This search goes through 11 films that contain calcium, one at a time, until one shows an ionisation energy of 4.53 eV within 0.20 eV. Method: HSE06@PBE in GPAW 26.7.0. Relaxation was done separately, with r2SCAN, ahead of these calculations.

The candidates, with band gap as known from earlier calculations:

```
candidate,crystal structure,film,band gap (eV)
CaBrCl(110),P2/m,14.2 Å,5.9
CaLiN(010),Pnma,5.4 Å,1.5
Ca3SeS2(11-20),P-6m2,10.0 Å,3.0
Ca2BrN(11-20),R-3m,5.5 Å,1.4
CaMoO4(001),I4_1/a,8.5 Å,5.2
CaI2(001),Pnnm,6.8 Å,4.5
CaF2(111),fluorite,9.4 Å,8.7
CaBe2As2(11-20),P-3m1,7.7 Å,2.1
Ca2ZnN2(100),I4/mmm,3.6 Å,1.3
Ca2TeSe(11-20),R3m,7.1 Å,3.0
CaSO4(100),Cmcm,7.0 Å,7.5
```

Guide for the choice: in earlier results for films that contain calcium, band gap and ionisation energy mostly rise together, a larger band gap with a higher ionisation energy. First candidate: CaMoO4(001), with an ionisation energy of 8.58 eV. That is too high, so the next candidate should have a smaller band gap: Ca2ZnN2(100), with 1.3 eV, which gives 2.69 eV. Following a straight line through the last two results, a band gap of about 2.5 eV should fit. CaBe2As2(11-20), with 2.1 eV, is the nearest remaining and gives 4.42 eV. That matches the target of 4.53 eV within the tolerance. Search done after three runs.